At which biaxial strain in its plane does the mean nearest-neighbour distance of PbSe (single layer) come to 2.718 Å, to within 0.002 Å? Calculations with LDA in CP2K are used to answer this. Calculations are available only at the following settings: -2, -1, 0, +1 and +2 %.

Starting at −1 %, the value obtained is 2.745 Å.

This is above the target. Since a single run does not show which direction to take, a second run is made at −2 %. It gives 2.756 Å.

From the last two runs, a linear estimate puts the target at about +1.5 %. Of the settings available, +1 % lies closest, and there the result is 2.727 Å.

Linear estimation from the two latest results suggests a setting of about +1.9 %. The nearest one available, +2 %, returns 2.719 Å.

The deviation from the target is within the tolerance, and the search stops here.